The question was which of 13 crystals of four elements had a transverse speed of sound of 2.57 km/s, within 0.08 km/s. The transverse speed of sound was calculated with MACE-MPA-0 in MACE, one candidate at a time. For every candidate, the mean atomic mass had been known beforehand. The values are given below.

```
candidate,structure,mean atomic mass (u)
K2TaBiO6,P4/mmm,56.4
AlAg2BS4,I-4,47.7
Ba2TiRuO6,Amm2,52.0
ScInC3N6,R3c,25.4
HfSnPb2O6,P4/mmm,80.8
Ba3Ru2SnO9,P-3m1,58.5
Al3Cu3AgPt5,P2/m,112.9
Ti4Pt4Si3Ge,P-43m,94.1
MgHgTeSe,R3m,107.9
TiTa2VC4,P4/mmm,63.6
ScHf3Al2Ga2,C2/m,96.7
Ba2ZrRuO6,C2/m,56.3
NbCrMo2N4,P2/m,49.1
```

Among crystals of four elements, a higher mean atomic mass had mostly gone with a lower transverse speed of sound in earlier results. The choice of candidates followed this trend.

Starting with K2TaBiO6, the calculation gave 3.50 km/s.

This was too high, so a crystal with a higher mean atomic mass was taken next: HfSnPb2O6, whose mean atomic mass was 80.8 u. It gave 2.89 km/s.

A straight line through the two most recent results met the target at a mean atomic mass of about 93.6 u. Since Ti4Pt4Si3Ge came nearest with 94.1 u, it was taken next and gave 2.60 km/s.

The crystal examined last was accordingly the one being looked for.